**The strain along [001] under uniaxial stress at which HfTi4N5 (I4/m) reaches a target density**

Using PBE in VASP, we look for the strain along [001] under uniaxial stress at which the density of HfTi4N5 (I4/m) comes to 7.173 g/cm³, with a tolerance of 0.010 g/cm³. Our runs are limited to the settings 0, +1, +2 and +3 %.

The first run, at 0 %, gives 7.247 g/cm³.

The current value is too high, and stretching a crystal usually lowers its density. The next setting is therefore +2 %. It returns 7.151 g/cm³.

The runs at 0 % and +2 % fall on opposite sides of the target. We try +1 % in between and get 7.199 g/cm³.

The search ends here without a setting that works. Between +1 % and +2 % the result crosses 7.173 g/cm³, but both values fall outside the tolerance. Of the two, +2 % comes closest with 7.151 g/cm³. A straight line between them hits the target at roughly +1.5 %.

Here are all the runs described above, listed from first to last:

```
strain (%),density (g/cm³)
0,7.247
2,7.151
1,7.199
```